The task is to find the biaxial strain in the (001) plane at which Rb2MgZnF6 (P4/mmm) has a minimum direct gap of 6.087 eV, within 0.009 eV. For this, calculations are made with PBE+U in VASP 6.6.1. The crystal structures used here had been relaxed beforehand with a different method, PBEsol. The choice of settings is limited, since a run can be set up only at -0.75, 0, +0.75 and +1.5 %.

To begin with, a calculation is made at 0 %. It gives 6.066 eV. Since the value is too low and the right direction is not yet known, a second run is made at +1.5 %. This gives 5.969 eV. Going the other way, the next run is made at -0.75 %. This is done because the last step led away from the target. It gives 6.110 eV. For the target of 6.087 eV, the two neighbouring settings -0.75 % and 0 % bracket the value, but each misses it by more than the tolerance. The closest result is therefore taken: 6.066 eV, obtained with 0 %. A linear estimate places the target at about -0.36 %.